For SiGe (zinc blende), we vary the biaxial strain in the (110) plane until the band gap matches 0.187 eV to within 0.020 eV, calculated with PW91 in Elk. Before the calculations, each crystal structure was relaxed with PBEsol. The accessible settings are restricted to 0, +1.2, +2.4 and +3.6 %.

The first run, at 0 %, gives 0.569 eV. The first run used a setting at one end of the available range and gave a value above the target, so only settings on one side remain. The next run, at +2.4 %, gives 0.390 eV. The change was in the right direction but too small. Moving further, to +3.6 %, yields 0.177 eV. With 0.177 eV at +3.6 %, the target is reached. In total, three runs were needed.

The table below summarizes every run in chronological order.

| strain (%) | band gap (eV) |
|---|---|
| 0 | 0.569 |
| 2.4 | 0.390 |
| 3.6 | 0.177 |